Which of 9 crystals that contain niobium has a density of 3.842 g/cm³ within 0.300 g/cm³? To answer this, candidates were calculated one after another using WC as implemented in GPAW 26.7.0. Known values of mean atomic mass for the candidates are collected in the table below.

| candidate | mean atomic mass (u) |
|---|---|
| TaNbC2 (P-6m2) | 74 |
| NaNbO3 (R3c) | 33 |
| Li2NbF6 (P-31m) | 25 |
| K2TaNbO6 (Imm2) | 45 |
| NbW (R-3m) | 138 |
| Nb3Al (Pm-3n) | 76 |
| NbN (NiAs type) | 53 |
| NbAs (I4_1md) | 84 |
| Cs2TaNbO6 (P4/mmm) | 64 |

The choice of the next candidate draws on earlier results for crystals that contain niobium, in which a higher mean atomic mass was mostly accompanied by a higher density.

Starting with NbAs, the calculated density is 8.089 g/cm³. As the result exceeds the target, we turned to NaNbO3, whose mean atomic mass is lower (33 u). The calculated value is 4.562 g/cm³. The value lies above the target. The next candidate, Li2NbF6, has a lower mean atomic mass of 25 u and yields 3.715 g/cm³. The search thus ends with this crystal, whose value agrees with the target of 3.842 g/cm³ within the tolerance.